## Finding the biaxial strain in the (0001) plane that gives Sc2Ge2Te5 (P-3m1) a chosen density

Here the task is to find the biaxial strain in the (0001) plane that brings the density of Sc2Ge2Te5 (P-3m1) to 5.504 g/cm³, with a tolerance of 0.010 g/cm³. The runs are done with rev-vdW-DF2 in VASP. I can only run the calculation at 0, +1, +2 and +3 %, so I will restrict the search to these settings.

Starting at 0 %, I find 5.645 g/cm³.

Since the value is too high and stretching a crystal usually lowers its density, I shift to +2 %. The result there is 5.505 g/cm³. That meets the target 5.504 g/cm³ within the tolerance, and I stop.